Calculations with MACE-MPA-0 in MACE 0.3.16 are used to find at which pressure the mean nearest-neighbour distance of Al4In2Sb5N (P3m1) equals 2.501 Å, within 0.003 Å. Calculations are available only at 0, 1.5, 3, 4.5 and 6 GPa.

The first run, at 1.5 GPa, gives 2.520 Å. So far the value is too high. It is known that pressure usually brings the atoms closer together, and this points to 4.5 GPa as the next setting. The calculation there gives 2.486 Å.

Drawing a straight line through the last two results puts the target near 3.2 GPa. The run is made at 3 GPa, the nearest available setting, and gives 2.502 Å. Since the value is now within the tolerance, no further runs are needed. The search took three runs in all.